**Finding the strain along [0001] under uniaxial stress that gives GaAlN2 (P3m1) a chosen mean nearest-neighbour distance**

The mean nearest-neighbour distance of GaAlN2 (P3m1) is to be brought to 1.920 Å, within 0.001 Å, by a suitable choice of strain along [0001] under uniaxial stress. The calculations use PBEsol in VASP 6.6.1. Calculations can be run only at the settings -1, 0, +1 and +2 %, so the answer has to be taken from among these values.

Starting at 0 %, the calculation gives 1.910 Å. It is known that stretching a crystal usually moves its atoms apart. As the value obtained so far is too low, the search moves to +2 %, and the result there is 1.920 Å. This is within the tolerance of the target, so the search ends after two runs.